The aim here is to find, among 11 crystals of space group P3m1, one with a c-axis lattice thermal conductivity at 300 K of 35.52 W/(m K) to within 2.00 W/(m K). Each candidate gets its own r2SCAN calculation in VASP, one after the other.

Earlier calculations already give the transverse speed of sound of each candidate, listed below.

```
candidate   transverse speed of sound (km/s)
HgCdTe2                                  1.4
AlGa2SbAs2                               2.9
GaB2SbAs2                                3.7
Si5Ge                                    4.9
Si5Sn                                    4.2
In2AsP                                   2.5
Mg2SeS                                   2.7
AlIn2As3                                 2.6
Al2GaSbAs2                               3.0
GaAlN2                                   5.1
AlIn2Sb3                                 2.2
```

Earlier results for crystals of space group P3m1 show that those with a higher transverse speed of sound mostly have a higher c-axis lattice thermal conductivity at 300 K. We use this to guide the choice.

We began with Al2GaSbAs2, whose c-axis lattice thermal conductivity at 300 K comes out at 23.38 W/(m K). That is too low, so we moved to a crystal with a higher transverse speed of sound: GaB2SbAs2, at 3.7 km/s. It gives 35.11 W/(m K). This crystal meets the target of 35.52 W/(m K), which completes the search.